To find which of 13 carbon-doped crystals has a substitution energy of 3.3 eV within 0.1 eV, calculations with LDA in VASP 6.6.1 were carried out candidate by candidate.

The candidates are listed below together with their change in volume per atom, as determined in earlier calculations.

```
candidate	crystal structure	defect	change in volume (%)
GaInN2	P3m1	C-doped, +0.75% biaxial strain in the (0001) plane, cell of 36 atoms	0.555
WSe2	P6_3/mmc	C-doped, cell of 24 atoms	-0.715
AlN	wurtzite	C-doped, cell of 36 atoms	0.970
Al4AsP3	Amm2	C-doped, −1.2% biaxial strain in the (001) plane, cell of 32 atoms	-2.795
Mg2SiGeN4	Pc	C-doped, cell of 32 atoms	1.173
WMo3N4	P-6m2	C-doped, cell of 32 atoms	0.217
GaAs	wurtzite	C-doped, cell of 36 atoms	-3.464
Ge2SiN4	Pm	C-doped, cell of 28 atoms	1.246
Si9Ge3N16	P1	C-doped, cell of 28 atoms	1.511
Al3As2P	Imm2	C-doped, cell of 30 atoms	-3.627
AlInSbN	R3m	C-doped, cell of 28 atoms	-0.307
Nb3B2	P4/mbm	C-doped, cell of 30 atoms	-0.654
TiMoN2	P-6m2	C-doped, cell of 36 atoms	0.348
```

Earlier results for carbon-doped crystals show that those with a larger change in volume per atom mostly have a higher substitution energy. This relation was used to guide the choice of candidates.

A value of 2.4 eV was obtained for the first candidate, C-doped GaAs. This result is too low, so a candidate with a larger change in volume per atom was taken next: C-doped Al4AsP3, with a change in volume per atom of -2.795 %. It gave 1.9 eV. The calculation for C-doped Al4AsP3 contradicted the rule of thumb by moving away from the target. Other factors besides the change in volume per atom are therefore involved, and the search was continued. As the value fell short of the target, C-doped WSe2, whose change in volume per atom is larger at -0.715 %, was calculated next and gave 3.3 eV. This crystal is thus the one that was looked for, and no further candidates were calculated.